## Finding a crystal with a target density of states near the Fermi level among crystals of space group P-6m2 that contain fluorine

We have 11 crystals of space group P-6m2 that contain fluorine and want one with a density of states near the Fermi level of 0.41 states/eV per atom, give or take 0.03 states/eV per atom. Each candidate gets its own PBE+D3(BJ) calculation in VASP.

Each candidate's volume per atom comes from earlier calculations and appears in the table below.

| candidate | volume per atom (Å³) |
|---|---|
| VSbAs2F2 | 16.57 |
| NbBi2SbF2 | 20.49 |
| WMoN2F2 | 12.06 |
| NbSbAs2F2 | 17.61 |
| MoPF | 14.58 |
| TaBi2SbF2 | 20.27 |
| WMoP2F2 | 14.60 |
| CdHgBiF | 29.12 |
| TaSbAs2F2 | 17.57 |
| NbPF | 15.40 |
| CdHgAsF | 23.28 |

For crystals of space group P-6m2 that contain fluorine, earlier results link the two properties in opposite directions: where the volume per atom is larger, the density of states near the Fermi level is mostly lower. That pattern steers the search.

The search starts with TaBi2SbF2. Its density of states near the Fermi level is 0.37 states/eV per atom. That is too low, so we pick a crystal with a smaller volume per atom: NbSbAs2F2, with 17.61 Å³. It gives 0.30 states/eV per atom. NbSbAs2F2 goes the wrong way, which shows that the volume per atom alone does not decide the outcome. We carry on. To raise the value, we try NbPF, with a volume per atom of 15.40 Å³, which is smaller. It returns 0.42 states/eV per atom. This crystal fits the target, and the search finishes after three runs.